This entry searches for the biaxial strain in the (11-20) plane at which the in-plane stress of ZnSiN2 (R-3m) is -11.900 GPa, allowing 1.000 GPa. PBEsol calculations in GPAW supply the values. The calculations can be set up at -2, -1, +1 and +2 %, and at no other settings.

Starting at +2 %, the calculation gives 10.606 GPa. So far the result is too high. It is known that more stretching needs more tensile stress. That points to -1 % as the next setting, and it gives -6.004 GPa.

From the last two runs, a linear estimate gives -2.1 %. The closest setting available is -2 %, and it gives -12.454 GPa. This meets the target of -11.900 GPa within the tolerance, which ends the search.